**Dependence of the Debye temperature of GaSb (zinc blende) on share of Ga replaced by Al, with a search for a set value**

This section determines the share of Ga replaced by Al at which the Debye temperature of GaSb (zinc blende) reaches 274 K, within 2 K. The answer is obtained from PBEsol calculations in VASP. The available runs are restricted to the settings 0, 25, 50, 75 and 100 %.

The search starts at 0 %, where the result is 248 K.

Because the initial run was made at the extreme setting and its value was too low, the search could continue in one direction only. At 50 % the value is 267 K.

From the last two runs, a linear estimate puts the target at approximately 68 %. The next run is therefore at 75 %, the nearest setting available, and gives 274 K.

This meets the target within the tolerance, and the search is concluded.